**Finding the biaxial strain in the (111) plane that gives Na3ClO (Pm-3m) a chosen density**

Using PET-OMAD-S in UPET 0.3.1, I searched for the biaxial strain in the (111) plane at which Na3ClO (Pm-3m) has a density of 2.243 g/cm³, with a tolerance of 0.006 g/cm³. Because the available runs cover just -2, -1, 0, +1 and +2 %, the question can only be answered to the resolution of these settings.

Starting at 0 % gives a value of 2.213 g/cm³. It is known that stretching a crystal usually lowers its density. As the result up to this point was too low, this pointed towards −2 %, which gave 2.271 g/cm³. A linear estimate from the last two runs puts the target at roughly −1.0 %, so the next run was at −1 %, the closest setting available. It gives 2.242 g/cm³. This lies close enough to the target of 2.243 g/cm³, and the search was therefore stopped after three runs.

A summary of each run, in the sequence in which they were made, is given in the table below.

| strain (%) | density (g/cm³) |
|---|---|
| 0 | 2.213 |
| −2 | 2.271 |
| −1 | 2.242 |